Here is our question. At which biaxial strain in the (100) plane does the minimum direct gap of Mg2ZnO3 (I4/mmm) reach 3.339 eV, within 0.010 eV? We answer it with LDA calculations in CP2K 2026.2. Only the following settings can be chosen for a run: -1, -0.5, 0, +0.5 and +1 %.

First we try 0 %. We obtain 3.439 eV.

The target is lower than this. With only one run, the direction is unknown. So we also calculate at −1 %, which yields 3.509 eV.

The last two runs define a straight line. That line hits the target near +1.43 %. We run at +1 %, the nearest setting, and obtain 3.240 eV.

The results at 0 % and +1 % bracket the target. We choose +0.5 %, a setting between the two. The result is 3.340 eV.

This is within the tolerance. So the search stops here.

Every run we made so far appears in the table below. The runs are listed from first to last.

| strain (%) | minimum direct gap (eV) |
|---|---|
| 0 | 3.439 |
| −1 | 3.509 |
| 1 | 3.240 |
| 0.5 | 3.340 |